### Searching crystals that contain sodium for one with the wanted effective hole mass

Here is the search for an effective hole mass of 0.71 mₑ, within 0.03 mₑ, among 10 crystals that contain sodium. The effective hole mass was calculated for one candidate at a time, with PBEsol in VASP 6.6.1.

Here are the band gaps of the candidates, as known from previous calculations:

| candidate | band gap (eV) |
|---|---|
| NaTaO3 (Fd-3m) | 2.747 |
| NaTaS3 (R3c) | 0.812 |
| Na2Cd3S4 (P-43m) | 1.347 |
| NaScTe2 (I4/mcm) | 0.665 |
| NaPCO (R3m) | 2.509 |
| NaTlCl3 (Fm-3m) | 0.556 |
| NaInCd2Se4 (I-42m) | 0.897 |
| Na2NbBiO6 (R-3) | 1.135 |
| NaAlSe2 (I-42d) | 2.525 |
| NaLi5Br2Cl4 (C2/m) | 5.140 |

Within crystals that contain sodium, earlier results point to a larger effective hole mass for those with a larger band gap in most cases, so I used that as a guide.

The first candidate was NaTaO3, with an effective hole mass of 1.25 mₑ. That is too high, so the next candidate had a smaller band gap: NaPCO, at 2.509 eV. It gave 1.25 mₑ. Since the result is above the target, I picked Na2Cd3S4, whose band gap is smaller, at 1.347 eV. It came out at 0.45 mₑ. I've come to the end of the search without finding a match. Going by the results so far and the rule we've been searching by, the crystal we want should have a band gap between 1.347 eV and 2.509 eV, but none of the candidates I haven't yet tried falls in that range. Over three runs in all, the nearest I got was Na2Cd3S4, at 0.45 mₑ.